We used VASP with PBEsol to work out which share of Sr replaced by Ba gave SrAlSiH (P3m1) a transverse speed of sound of 3.658 km/s, allowing 0.020 km/s either way. Only the settings 0, 33.3, 66.7 and 100 % are admissible for the calculations.

The first run, at 33.3 %, gave 3.478 km/s.

That was too low, and from one run we could not tell which way to move, so we ran a second one at 0 %. It gave 3.654 km/s. The run at 0 % gave 3.654 km/s, which met the target of 3.658 km/s. In all we had made two runs.